We ask at which pressure the band gap of ZnCdSn2O4 (Imm2) reaches 0.49 eV, within 0.03 eV, and answer this with calculations using r2SCAN+D3(BJ) in GPAW 26.7.0. Only the settings 0, 1.5, 3 and 6 GPa enter the calculations, so the answer must come from among them.

We begin at 1.5 GPa and obtain 0.86 eV.

The value lies above the target. One run alone does not reveal the direction, so we try 0 GPa next and obtain 0.98 eV.

From the last two runs, a linear estimate gives about 6.1 GPa. The nearest setting we can use is 6 GPa, which yields 0.47 eV.

The value now falls within the tolerance, which ends the search after three runs.